## Screening crystals of space group P-62m for a chosen value of the elastic constant C33

Calculations with PET-OMAD-S in UPET are used, one candidate at a time, to find which of 14 crystals of space group P-62m has an elastic constant C33 of 668.7 GPa to within 10.0 GPa. The table below lists the mean nearest-neighbour distance of each candidate, taken from earlier calculations.

<table>
<tr><th>candidate</th><th>mean nearest-neighbour distance (Å)</th></tr>
<tr><td>Ta6Si2B</td><td>2.54</td></tr>
<tr><td>CaLiAs</td><td>2.81</td></tr>
<tr><td>Ta2WN3</td><td>2.05</td></tr>
<tr><td>YGaGe</td><td>2.68</td></tr>
<tr><td>Lu3CuTe2S3</td><td>2.44</td></tr>
<tr><td>CsKS2</td><td>2.70</td></tr>
<tr><td>PdWGe</td><td>2.48</td></tr>
<tr><td>HfMoSi</td><td>2.61</td></tr>
<tr><td>SrAs</td><td>2.84</td></tr>
<tr><td>BaCl2</td><td>3.11</td></tr>
<tr><td>YGaSn</td><td>2.79</td></tr>
<tr><td>Hf3Cu4As2</td><td>2.51</td></tr>
<tr><td>BaNaP</td><td>3.10</td></tr>
<tr><td>PdMoGe</td><td>2.49</td></tr>
</table>

The choice of the next candidate draws on earlier results for crystals of space group P-62m: there, a larger mean nearest-neighbour distance mostly accompanies a lower elastic constant C33. First, HfMoSi is calculated, giving an elastic constant C33 of 242.3 GPa. To bring the value up, the next candidate is Ta2WN3, whose mean nearest-neighbour distance is smaller at 2.05 Å. The result is 668.7 GPa. This crystal is therefore the one that was sought.